This page records a search among 9 films with (100) faces that contain nitrogen for a minimum direct gap of 0.704 eV (tolerance 0.050 eV). Calculations were done one by one with PBE in VASP 6.6.1. The mean nearest-neighbour distance of each candidate is already known from earlier calculations, and I list it in the table below.

<table>
<tr><th>candidate</th><th>crystal structure</th><th>film</th><th>mean nearest-neighbour distance (Å)</th></tr>
<tr><td>Ga2InN3(100)</td><td>Cmc2_1</td><td>5.0 Å</td><td>1.922</td></tr>
<tr><td>AlB2N3(100)</td><td>Imm2</td><td>6.8 Å</td><td>1.581</td></tr>
<tr><td>Al5AsP3N(100)</td><td>–</td><td>8 Å, N at the surface</td><td>2.202</td></tr>
<tr><td>Al3As2N(100)</td><td>I-4m2</td><td>3.8 Å</td><td>2.135</td></tr>
<tr><td>Sc5AlN6(100)</td><td>C2/m</td><td>6.7 Å</td><td>2.145</td></tr>
<tr><td>YScN2(100)</td><td>P4/nmm</td><td>10.1 Å</td><td>2.197</td></tr>
<tr><td>YSc5N6(100)</td><td>C2/m</td><td>9.7 Å</td><td>2.119</td></tr>
<tr><td>Si2GeN4(100)</td><td>P2_1/m</td><td>13.5 Å</td><td>1.740</td></tr>
<tr><td>YSc4N5(100)</td><td>C2/m</td><td>14.1 Å</td><td>2.160</td></tr>
</table>

Among films with (100) faces that contain nitrogen, a larger mean nearest-neighbour distance has mostly gone with a smaller minimum direct gap in earlier results, so I let that guide which candidate to try. For YSc4N5(100), the first one I calculated, the minimum direct gap is 0.314 eV. Since the result is below the target, I picked YSc5N6(100), with a smaller mean nearest-neighbour distance of 2.119 Å. Its result is 0.701 eV. That is close enough to 0.704 eV, so the search ends with this crystal.